Task: find the pressure at which the Fermi velocity of Cu (fcc) reaches 10.993 ×10⁵ m/s, within 0.005 ×10⁵ m/s. Calculations use PBE in Elk. Structures were not relaxed in these runs. They had been relaxed earlier with PBEsol. Runs are possible at 0, 1.5, 3 and 6 GPa only.

The first run is at 0 GPa. It gives 10.890 ×10⁵ m/s. Too low on the first run, which used an end setting. The remaining settings all lie on one side. Next: 1.5 GPa. Result: 10.917 ×10⁵ m/s.

The last two points, joined by a straight line, hit the target near 5.7 GPa. Next run: 6 GPa. Result: 10.995 ×10⁵ m/s. The target was 10.993 ×10⁵ m/s. This result is within the tolerance, so the search stops.